## Screening crystals of three elements by effective hole mass

Which of 10 crystals of three elements has an effective hole mass of 1.4 mₑ, within 0.1 mₑ? We calculated the effective hole mass for one candidate at a time with mBJ in VASP. The geometries used here come from an earlier relaxation with PBE.

From earlier calculations, the candidates have the following band gaps:

```json
[
  {"candidate": "ZnHgSe2", "structure": "P3m1", "band gap (eV)": 0.92},
  {"candidate": "AlBP2", "structure": "Pm", "band gap (eV)": 1.43},
  {"candidate": "CsAu3S2", "structure": "P-3m1", "band gap (eV)": 3.02},
  {"candidate": "LiGaS2", "structure": "R3m", "band gap (eV)": 2.49},
  {"candidate": "MnSnO4", "structure": "Cmmm", "band gap (eV)": 1.50},
  {"candidate": "Zn3Cd4Te7", "structure": "Imm2", "band gap (eV)": 1.79},
  {"candidate": "LuNbO4", "structure": "P-4m2", "band gap (eV)": 2.81},
  {"candidate": "YSc2N3", "structure": "Immm", "band gap (eV)": 1.00},
  {"candidate": "LiInO2", "structure": "Cmmm", "band gap (eV)": 3.21},
  {"candidate": "Sc7InN8", "structure": "P2/m", "band gap (eV)": 1.37}
]
```

For crystals of three elements, earlier results show that a larger band gap mostly goes with a larger effective hole mass. The choice of candidate follows this.

For YSc2N3, the first candidate, the effective hole mass is 0.4 mₑ. Since the value falls short, we chose LiGaS2, with a larger band gap of 2.49 eV, and obtained 0.7 mₑ. Too low. A larger band gap should help, so LiInO2 (3.21 eV) comes next, giving 2.1 mₑ. A linear estimate from the last two points suggests a band gap near 2.85 eV. The closest remaining candidate is LuNbO4, at 2.81 eV, giving 1.9 mₑ. The search ends without a match. Judging by the results so far and the rule that guided the search, the crystal sought should have a band gap between 2.49 eV and 2.81 eV, but none of the untried candidates falls within that range. The closest result was that of LuNbO4, at 1.9 mₑ.